To find the strain along [100] under uniaxial stress at which the volume per atom of BaO2 (I4/mmm) comes to 16.28 Å³ within 0.01 Å³, we ran WC calculations in GPAW. Runs were only possible at -1, 0, +1 and +2 %.

The search began at +1 %. The result was 16.35 Å³. Because stretching a crystal usually gives it more volume and the last result was too high, the next setting followed directly: 0 %. Its run gave 16.28 Å³. This was within the tolerance, so the search ended after two runs.